Matching a required band gap within a set of crystals that contain aluminium

One candidate at a time, PBE0@PBE calculations in GPAW 26.7.0 give the band gap of 10 crystals that contain aluminium, until one reaches 4.6 eV within 0.2 eV. These calculations start from structures relaxed with another method, PBEsol. Already known for every candidate is the mean atomic mass, listed here:

| candidate | structure | mean atomic mass (u) |
|---|---|---|
| Al4SbP3 | P-43m | 40.3 |
| AlGaSbAs | R3m | 73.3 |
| AlGaIn2O6 | Imm2 | 42.2 |
| Al3In5AsP7 | Cm | 59.2 |
| Al4Ga2Sb3As3 | Cm | 69.8 |
| Al2Ga2SiO8 | C2/m | 26.9 |
| MgAl4CdO8 | F-43m | 26.6 |
| Al2GaAs2P | Imm2 | 50.8 |
| Al2GaIn3N6 | Cm | 46.0 |
| Al4As3P | Pmm2 | 45.5 |

Among crystals that contain aluminium, a higher mean atomic mass mostly goes with a smaller band gap, according to earlier results. This guides the choice of candidates.

1. The first run, for Al4Ga2Sb3As3, yields a band gap of 1.7 eV.
2. The result lies below the target. Next is AlGaIn2O6, whose mean atomic mass of 42.2 u is lower, and the calculation gives 4.5 eV.

The value meets the target 4.6 eV within the tolerance, so this crystal is the result of the search.